Which of these 14 crystals that contain sulfur has a volume per atom of 23.07 Å³? We accept anything within 0.60 Å³ and check candidates one by one with r2SCAN calculations in the unnamed plane-wave code.

Here is the mean atomic mass of each candidate, known before the search starts.

```
candidate   structure  mean atomic mass (u)
Zn5HgSe2S4       P3m1                    68
K3SbS4          I-43m                    46
MgZn5Te5S        P3m1                    85
Ga2Cu2SeS3         C2                    55
CsS2O6          Fd-3m                    33
GeSb2S4         I-4m2                    63
Zr4Se5S3           P1                    71
CuAu2PS4          I-4                    77
Cu2SnS3            Cc                    57
AlPSe2S2           C2                    47
La2BeSb2S       P-6m2                    94
Pb3Te2S         P-3m1                   151
MgCu2SnS4       I-42m                    50
TiSF2          P4/mmm                    29
```

For crystals that contain sulfur, earlier results suggest that a higher mean atomic mass mostly goes with a larger volume per atom. That tells us which candidate to try.

The first candidate is Ga2Cu2SeS3, which gives 19.35 Å³. This is below the target. The next crystal is Zr4Se5S3, whose mean atomic mass of 71 u is higher. It gives 22.49 Å³. This is the crystal we were looking for, so the search ends here.